How to find the pressure that gives GeTe (R3m) a wanted lattice parameter c

Our question is simple to state: what pressure brings the lattice parameter c of GeTe (R3m) to 10.7623 Å, to within 0.0200 Å? Calculations with r2SCAN in GPAW 26.7.0 will tell us. Runs are available at 0, 0.5, 1 and 2 GPa and at no other settings.

Starting at 0 GPa, the calculation returns 10.9848 Å.

A value that is too high can be corrected with some basic physics: pressure usually shortens the lattice parameters. So we move to 0.5 GPa. This gives 10.8664 Å.

From a linear estimate through the last two runs we get about 0.94 GPa, so we run at the nearest available setting, 1 GPa. It gives 10.7681 Å.

That result is close enough to 10.7623 Å, and we can stop.